For SiGeP2 (P3m1), which pressure gives an effective hole mass of 0.409 mₑ, within 0.005 mₑ? I find out by running GLLB-SC calculations in GPAW. Before these calculations, I relaxed the crystal structures with a different method, rVV10. Keep in mind that the calculations cover just 0, 0.5, 1 and 2 GPa. Values in between were not computed.

My first run, at 0 GPa, gives 0.509 mₑ. Because the first setting was already the last one available in its direction, a value that is too high leaves me with one side to search. I pick 1 GPa and obtain 0.445 mₑ. Drawing a straight line through the last two results, I expect the target near 1.56 GPa. I run the closest available setting, 2 GPa, and get 0.411 mₑ. This meets the target of 0.409 mₑ within the tolerance, and the search stops.